In this section, the strain along [010] under uniaxial stress was sought at which the transverse strain of LaLuO3 (C2/m) reached -0.220 % to within 0.050 %. The runs were made with PBE in VASP 6.6.1. Only the settings -1.5, -0.75, +0.75 and +1.5 % were open to calculation.

The first run, at +1.5 %, gave -0.483 %.

Because a crystal that is stretched in one direction usually shrinks across it, and the value up to this point was too low, +0.75 % was taken as the next setting. It yielded -0.249 %.

With this value inside the tolerance, the search was complete after two runs.